The task is to find, among 10 crystals that contain molybdenum, one with a phonon-limited resistivity at 300 K of 12.74 μΩ cm, give or take 3.00 μΩ cm. Each candidate is calculated in turn with PBEsol in ABINIT.

The Fermi velocity of every candidate is known from previous calculations. Here they are.

```
candidate         mean Fermi velocity (×10⁵ m/s)
HfMoC (P3m1)                                2.19
NbVMo2 (F-43m)                              6.40
TaMo (CsCl type)                            8.07
TaW2Mo (Heusler)                            7.86
Mo2AsP (P-6m2)                              5.78
ZrMoN2 (P-6m2)                              2.63
WMoC2 (P-6m2)                               5.47
Mo2GeC (P-6m2)                              4.41
NbWMo2 (F-43m)                              7.30
WMo (CsCl type)                             6.42
```

Past calculations on crystals that contain molybdenum point to a trend. A higher Fermi velocity mostly comes with a lower phonon-limited resistivity at 300 K. This guides the choice of candidates.

The first candidate is TaW2Mo. Its phonon-limited resistivity at 300 K comes out at 5.08 μΩ cm. That is too low, so the next candidate should have a lower Fermi velocity. The choice is NbWMo2, whose Fermi velocity is 7.30 ×10⁵ m/s. It gives 5.83 μΩ cm. The result is too low. The next pick is WMo, with a lower Fermi velocity of 6.42 ×10⁵ m/s. It returns 6.11 μΩ cm. This is below the target. A candidate with a lower Fermi velocity should help, and Mo2AsP has one, at 5.78 ×10⁵ m/s. Its result is 12.62 μΩ cm. That result is close enough to the target of 12.74 μΩ cm. The search ends with this crystal.